## TaC (rock salt): locating a target mean nearest-neighbour distance as a function of share of Ta replaced by Nb

The share of Ta replaced by Nb at which the mean nearest-neighbour distance of TaC (rock salt) reaches 2.2311 Å, within 0.0010 Å, is determined from PET-MAD-S 1.6 calculations performed with UPET 0.3.1. Runs could be performed at 0, 25, 50, 75 and 100 % only.

An initial run at 75 % yields 2.2428 Å. Since the value is too high and its dependence on the setting is not yet known, a run at 50 % is added, giving 2.2373 Å.

From a straight line through the two most recent results, the target is expected at about 22 %. At 25 %, the nearest available setting, 2.2334 Å is obtained. A linear estimate from the last two runs places the target near 10 %, so the closest available setting, 0 %, is used next and yields 2.2304 Å. The result falls within the tolerance, and the search was terminated at this point.

A complete list of the runs, in order of execution, is provided in the following table.

```
share replaced (%)  mean nearest-neighbour distance (Å)
75                                               2.2428
50                                               2.2373
25                                               2.2334
0                                                2.2304
```